Which of 9 germanium vacancies in crystals that contain nitrogen has a defect formation energy of 9.1 eV, within 0.2 eV? The defect formation energy is calculated with MACE-MPA-0 in MACE, one candidate at a time.

Earlier calculations provide the maximum shift of a host atom listed below for each candidate.

```
candidate,crystal structure,defect,max. shift of a host atom (Å)
Si3Ge2SnN8,Pm,"Ge vacancy (site 2 of 2), cell of 27 atoms",0.53
Si3Ge3N8,P-6,"Ge vacancy, cell of 27 atoms",0.13
Ge3N4,Fd-3m,"Ge vacancy (6-fold site), cell of 27 atoms",0.19
ZnGeN2,R-3m,"Ge vacancy, cell of 27 atoms",0.29
SiGe4SnN8,R3m,"Ge vacancy (4-fold site), cell of 27 atoms",0.24
Ge3Sn3N8,P-6,"Ge vacancy, cell of 27 atoms",1.18
SiGe3Sn2N8,C2/m,"Ge vacancy (6-fold site), cell of 27 atoms",0.24
Si2GeN4,Pm,"Ge vacancy (site 2 of 2), cell of 27 atoms",0.09
HfSi2Ge2SnN8,P1,"Ge vacancy (site 1 of 2), cell of 27 atoms",1.00
```

The choice is guided by earlier results for germanium vacancies in crystals that contain nitrogen: a larger maximum shift of a host atom usually comes with a lower defect formation energy.

First candidate: the Ge vacancy in Ge3Sn3N8. Its defect formation energy comes out as 6.3 eV. The value falls short of the target, so the next candidate has a smaller maximum shift of a host atom. The Ge vacancy in HfSi2Ge2SnN8, at 1.00 Å, gives 4.8 eV. Against the rule of thumb, the Ge vacancy in HfSi2Ge2SnN8 moved the result away from the target. The maximum shift of a host atom does not decide alone. Since the value falls short of the target, the Ge vacancy in Ge3N4 follows, with a smaller maximum shift of a host atom of 0.19 Å. It yields 6.3 eV. The value lies below the target, so the Ge vacancy in Si2GeN4 is chosen for its smaller maximum shift of a host atom, 0.09 Å. It yields 9.2 eV. That is close enough to the target, and this crystal is the one looked for.